ZrHf3O8 (Amm2): matching a target uniaxial stress by adjusting the strain along [001] under uniaxial stress

Our aim is a uniaxial stress of -2.83 GPa for ZrHf3O8 (Amm2), within 0.30 GPa. The setting to vary is the strain along [001] under uniaxial stress, and each run is a PET-OMAD-S calculation in UPET. Runs can be done at -1, -0.5, +0.5 and +1 %, but not at any setting in between or beyond.

At -0.5 %, the first result is -1.38 GPa. The current result is too high. Given that more stretching needs more tensile stress, the setting -1 % is the sensible next step, and it yields -2.89 GPa. That meets the target of -2.83 GPa. The search is complete after two runs.